Locating the biaxial strain in the (001) plane that yields a desired Fermi velocity for TaC (rock salt)

For TaC (rock salt), we vary the biaxial strain in the (001) plane until the Fermi velocity matches 9.781 ×10⁵ m/s to within 0.010 ×10⁵ m/s, calculated with PBE in CP2K 2026.2. No setting other than -2.4, -1.6, -0.8 and 0 % can be sampled.

The first run, at 0 %, gives 9.639 ×10⁵ m/s. The opening run at the edge of the range produced a value that is too low. With one side excluded, the search continues at -0.8 %, which yields 9.708 ×10⁵ m/s. Drawing a straight line through the last two results points to about -1.65 %. The run at -1.6 %, closest to this, gives 9.785 ×10⁵ m/s. No further adjustment is required, as this result meets the tolerance.